Calculations with PET-MAD-S 1.6 in UPET are used to find out which pressure brings the volume per atom of TaSbO5 (I4mm) to 17.484 Å³, to within 0.100 Å³. Calculations can only be carried out at the following settings: 0, 2, 4 and 8 GPa.

A first run is made at 4 GPa, and it gives 17.720 Å³.

Because pressure lowers the volume per atom, and the value at this point is too high, it makes sense to move to 8 GPa. This run gave 17.160 Å³. Between 4 GPa and 8 GPa there are no further settings to try, and the target of 17.484 Å³ lies between their results without either being within the tolerance. The closest result is 17.720 Å³, obtained with 4 GPa. A straight line between the two points crosses the target at about 5.7 GPa.